The question is which of 11 crystals that contain lithium has a Young's modulus of 33 GPa, within 4 GPa. The Young's modulus is calculated with SevenNet-0 in SevenNet 0.13.0, one candidate at a time.

Based on earlier calculations, the candidates have the following formation energy:

```
candidate	structure	formation energy (eV/atom)
LiMg5O3F5	R3m	-3.01
SrLi2MgP2O8	P-3	-2.67
CaLi5	P6/mmm	0.02
Li2TaNbO6	R-3	-2.61
LiCuPd	Imma	-0.26
Li2Pd4BiAsO8	P4mm	-1.03
Li2SeC2SN2	P1	-0.37
Li2TaNbO6	Amm2	-2.50
LiRuN	P6_3mc	-0.13
Li2MgAg	Pmmm	-0.14
LiCuAgSe2	C2/m	-0.26
```

The choice is guided by a trend seen in earlier results for crystals that contain lithium: a higher formation energy mostly goes with a lower Young's modulus.

1. The first candidate is Li2TaNbO6 (R-3), and its Young's modulus comes out as 201 GPa.
2. To bring the value down, CaLi5 is next, as its formation energy is higher (0.02 eV/atom). The result is 24 GPa.
3. Drawing a straight line through the last two points, the target sits near a formation energy of -0.11 eV/atom. The closest remaining candidate is LiRuN at -0.13 eV/atom, which gives 34 GPa.

With that, the search is over, since this crystal meets the target within tolerance.